# Searching crystals of space group P4/mmm for a target effective electron mass

Among 9 crystals of space group P4/mmm, which one comes to an effective electron mass of 0.26 mₑ, within 0.01 mₑ? To find out, PBE calculations are run in FLEUR, one crystal at a time. These values rest on structures relaxed earlier with PBEsol.

From previous calculations, the band gaps of the candidates are:

| candidate | band gap (eV) |
|---|---|
| CsRbCl2 | 5.1 |
| RbLiMgF4 | 5.6 |
| CsRbF2 | 6.2 |
| YBi2O4F | 1.3 |
| CsPbBrCl2 | 1.6 |
| YHF2 | 4.1 |
| CsRbBr2 | 4.3 |
| RbKF2 | 5.8 |
| CsRbI2 | 3.6 |

To choose among the candidates, we use what earlier results show for crystals of space group P4/mmm: a larger band gap mostly comes with a larger effective electron mass.

We start with YHF2. Its effective electron mass comes out as 1.86 mₑ.

Above the target. Next is YBi2O4F, with a band gap of 1.3 eV, which is smaller. The calculation gives 0.26 mₑ.

Since this lies within the tolerance, the search ends with this crystal.